Which of 9 crystals that contain magnesium has a band gap of 2.0 eV, within 0.1 eV? The band gap is calculated with G0W0@LDA in ABINIT 10.8.3, one candidate at a time. Before these calculations, the structures had been relaxed with PBEsol.

The table lists the known mean atomic mass of every candidate.

| candidate | structure | mean atomic mass (u) |
|---|---|---|
| CaMg2Bi2 | P-3m1 | 101 |
| SrMg2Sb2 | P-3m1 | 76 |
| NaMgAs | P4/nmm | 41 |
| MgH2 | rutile | 9 |
| CaMg2As2 | P-3m1 | 48 |
| Mg3P2 | P-3m1 | 27 |
| KNaMg2As2 | P4mm | 43 |
| CaMg2Sb2 | P-3m1 | 66 |
| MgHgTe2 | P3m1 | 120 |

Among crystals that contain magnesium, a higher mean atomic mass has mostly gone with a smaller band gap in earlier results, and the search uses this as a guide.

The search starts with CaMg2Sb2, which gives 1.4 eV. Too low, so the search moves to a lower mean atomic mass. The choice is KNaMg2As2, with 43 u, which gives 1.5 eV. This is too low, so the next candidate has a lower mean atomic mass: Mg3P2, at 27 u. It gives 2.0 eV. The result lies within the tolerance, so this crystal is the one sought. The search took three runs.